We're looking among 8 sheets that contain nitrogen for one with an ionisation energy of 6.103 eV, give or take 0.040 eV. Each candidate is calculated with LDA in GPAW 26.7.0, one after the other. So before starting, here is the band gap of each candidate, as found in earlier calculations.

| candidate | form | band gap (eV) |
|---|---|---|
| ZrHfI2N2 | single layer | 0.7 |
| BN | 2 layers | 4.3 |
| Al3BN4 | single layer | 3.0 |
| B3P2N | 2 layers | 0.2 |
| AlBN2 | single layer | 3.3 |
| B2PN | single layer | 1.6 |
| AlB3N4 | single layer | 4.2 |
| AlN | single layer | 3.0 |

Among sheets that contain nitrogen, a larger band gap has mostly gone with a higher ionisation energy in earlier results, so we can use the band gap as a guide.

We start with B2PN, and its ionisation energy comes out at 4.981 eV. The result is below the target, so we pick a crystal with a larger band gap, namely BN at 4.3 eV, and get 6.119 eV. Since the result is within the tolerance of the target value, this is the crystal we wanted.